# Finding the wanted effective electron mass among crystals of three elements

We search 10 crystals of three elements for an effective electron mass of 0.140 mₑ, with a tolerance of 0.030 mₑ. Candidates are calculated one by one using SCAN in VASP. Previous calculations provide the minimum direct gap of each candidate. The table lists them.

```
candidate	structure	minimum direct gap (eV)
Cs2PtCl6	Fm-3m	2.42
Ag2PbO2	C2/c	1.70
Al3BSb4	P-4m2	0.34
ScInN2	P4/mmm	1.25
Si3GeO8	C2	5.42
LuNbO4	Cmmm	2.79
LuYO3	R-3c	3.64
NaAlTe2	I4/mcm	1.75
MgHfO3	P4mm	3.03
YInN2	R-3m	2.30
```

Among crystals of three elements, a larger minimum direct gap has mostly gone with a larger effective electron mass in earlier results. The search uses this to choose candidates.

1. For MgHfO3, the first candidate, the calculation gives 0.424 mₑ.
2. Since the value is above the target, the next choice is Ag2PbO2, whose minimum direct gap is smaller at 1.70 eV. The result is 0.487 mₑ.
3. With Ag2PbO2 the result got worse, contrary to the rule of thumb. This shows that the minimum direct gap is only a rough guide. We continue. We need a lower value and therefore a smaller minimum direct gap. The next candidate, Al3BSb4 (0.34 eV), yields 0.128 mₑ.

With this result the target of 0.140 mₑ is met, and the search among the crystals is complete.